Among 12 crystals that contain caesium, one with a maximum zone-centre phonon frequency without LO shift of 140.8 cm⁻¹ (tolerance 30.0 cm⁻¹) is wanted. Candidates are calculated singly with SevenNet-0+D3(BJ) in SevenNet 0.13.0. Known values of the mean atomic mass for the candidates:

```
candidate           structure  mean atomic mass (u)
Cs4TaBiF12              P-3m1                 63.86
CsBaI3       cubic perovskite                130.19
CsLiMn3O6                  C2                 36.42
Cs2CdS2O6                R-3m                 48.94
CsCdCO3F                P-6m2                 46.33
CsSrI3       cubic perovskite                120.25
Cs3Na3Br2O2              Fmmm                 65.95
CsCdCl3      cubic perovskite                 70.33
CsNaF2                   R-3m                 48.47
Cs2GePbO4                  C2                 76.21
CsLiBi2O6                 R32                 65.38
Cs2PdF6                 Fm-3m                 54.03
```

In earlier results for crystals that contain caesium, the maximum zone-centre phonon frequency without LO shift is mostly lower where the mean atomic mass is higher. The search relies on this within these crystals. The first candidate is CsLiMn3O6, with a maximum zone-centre phonon frequency without LO shift of 561.0 cm⁻¹. Too high. The next candidate, CsCdCl3, has a higher mean atomic mass of 70.33 u and gives 209.9 cm⁻¹. A straight line through the two latest results suggests a mean atomic mass of about 77.00 u. The next run is for Cs2GePbO4, at 76.21 u, and gives 645.1 cm⁻¹. Cs2GePbO4 goes against the rule of thumb: its result is further from the target, so other factors besides the mean atomic mass matter. Since the value is too high, we choose CsSrI3, whose mean atomic mass is higher at 120.25 u. The result is 131.8 cm⁻¹. With this result, the sought crystal is found and the search is complete.